Selection by volume per atom among crystals that contain aluminium

The search concerns which of 11 crystals that contain aluminium has a volume per atom of 10.5 Å³ to within 0.7 Å³. Candidates are evaluated one by one using PET-MAD-S 1.6 in UPET 0.3.1. The mean atomic mass of each candidate, known beforehand, is listed below.

```
candidate            mean atomic mass (u)
Al3In5N8 (Cmm2)                        48
Al3SbN2 (Imm2)                         38
YAlO3 (R-3c)                           33
Al5InSb5As (Pm)                        78
TiTa5Al2C4 (P3m1)                      88
ZrHfAl4C5 (R3m)                        40
Sc2AlBiO6 (R3)                         42
Al6SbAs3P2 (P3m1)                      48
Al2GaInSbAs3 (P2_1)                    73
AlIn (zinc blende)                     71
Al5InSb2As4 (Pm)                       66
```

The choice of candidates is guided by earlier results for crystals that contain aluminium, in which those with a higher mean atomic mass mostly show a larger volume per atom. The first candidate, Al5InSb2As4, yields a volume per atom of 25.9 Å³. The value exceeds the target, so a candidate with a lower mean atomic mass is chosen. For YAlO3 (33 u), 10.1 Å³ is obtained. The target of 10.5 Å³ is thus met by this crystal, and no further candidates were examined.